CdTe (rock salt): finding the pressure that gives a chosen volume per atom

For CdTe (rock salt), the volume per atom depends on the pressure. Runs with PBEsol in the unnamed code are used to find where it equals 26.72 Å³, within 0.10 Å³. Runs are possible at -1, 0, 0.7, 1.5 and 5 GPa and at no other setting.

Starting at 0 GPa, we obtain 27.01 Å³. The value so far is too high. It is known that pressure lowers the volume per atom. The next setting is therefore 1.5 GPa, on the side this points to. It gives 26.32 Å³. A straight line through the last two runs reaches the target at about 0.63 GPa. The nearest available setting is 0.7 GPa, and it gives 26.66 Å³. With this result the target is met within the tolerance. In total the search took three runs.